# Matching a target birefringence in LuTaO4 (P-4m2) by varying the pressure

The target is a birefringence of -0.2343 for LuTaO4 (P-4m2), to within 0.0030. Runs with PBE in VASP 6.6.1 at different values of the pressure are used to locate it. We were able to run the calculations at 0, 5, 10, 15 and 20 GPa, and at no other settings.

The initial setting is 0 GPa, and it gives -0.2820. Since the value from the first run is too low and that run already used the end of the range, every remaining candidate lies on one side. The next candidate, 5 GPa, gives -0.2665.

Based on a linear estimate through the last two runs, the target should lie at about 15.4 GPa. At 15 GPa, the nearest available setting, the result is -0.2354. This is within the tolerance of the target, so the search ends here.